For Al3AsP2 (P3m1), we look for the strain along [0001] under uniaxial stress that brings the mean nearest-neighbour distance to 2.3772 Å, allowing a deviation of 0.0010 Å, and we do so by running LDA calculations in CP2K. The calculations, however, can be carried out only at -1.5, -0.75, 0, +0.75 and +1.5 %, so any answer has to come from among these settings.

The first run, at 0 %, gives 2.3636 Å.

We know that stretching a crystal usually moves its atoms apart. With the current value too low, this points us toward +0.75 %, and the run there gives 2.3704 Å.

Fitting a straight line to the last two points, we expect the target at about +1.50 %, so the next run is at +1.5 %, the nearest available setting. It yields 2.3773 Å.

Since this is within the tolerance of the target, the search ends at this point.